The task is to find the strain along [100] under uniaxial stress at which the uniaxial stress of Sr2HfTiO6 (P4/mmm) reaches -3.8 GPa, within 0.8 GPa. We answer this with PBEsol calculations in VASP 6.6.1. Runs can only be done at the following settings: -3, -1.5, +1.5 and +3 %.

The first run, at -3 %, gives -8.2 GPa. We know that more stretching needs more tensile stress. With the current value too low, that points towards +1.5 %, and the run there gives 3.9 GPa. A linear estimate from the last two runs points to about -1.4 %. We take -1.5 %, the closest available setting, and get -4.0 GPa. That is close enough to -3.8 GPa, and the search ends after three runs.

The following table gives each run mentioned so far, in the order in which it was made.

```
strain (%),uniaxial stress (GPa)
-3,-8.2
1.5,3.9
-1.5,-4.0
```